The question taken up next concerns GeO2 (rutile): which pressure gives it a volume per atom of 9.08 Å³, to within 0.01 Å³? It is settled by calculations with PET-MAD-S 1.6 in UPET 0.3.1. Calculations are available at 0, 1.5, 3 and 6 GPa and at no other settings.

A first calculation is made at 0 GPa and returns 9.31 Å³. With the current result too high, the next step follows from the fact that pressure lowers the volume per atom. That step is 3 GPa, and its value is 9.20 Å³. According to a straight line through the two most recent results, the target lies at about 6.3 GPa. Since the nearest setting available is 6 GPa, the next run is made there and gives 9.09 Å³. This meets the target: at 6 GPa, the value is 9.09 Å³, after three runs in total.

The complete sequence of runs, as carried out, is summarised in the following table.

```
pressure (GPa)  volume per atom (Å³)
0                               9.31
3                               9.20
6                               9.09
```